Which strain along [110] under uniaxial stress gives Na2Zn2SeC (P4mm) the wanted minimum direct gap

The aim was to find the strain along [110] under uniaxial stress at which the minimum direct gap of Na2Zn2SeC (P4mm) reached 0.700 eV, within 0.004 eV. Calculations with WC in GPAW were used. The crystal structures had been relaxed with PBEsol before these calculations. Runs were possible only at -1.5, 0, +1.5 and +3 %.

At 0 %, the first run gave 0.673 eV. Since the result was too low and the direction was not yet known, a run at +3 % was added. It returned 0.613 eV. From a straight line through the last two points, the target lay at about −1.3 %. A run at the nearest available setting, −1.5 %, returned 0.701 eV. The result fell inside the tolerance, so no further runs were made. The search took three runs.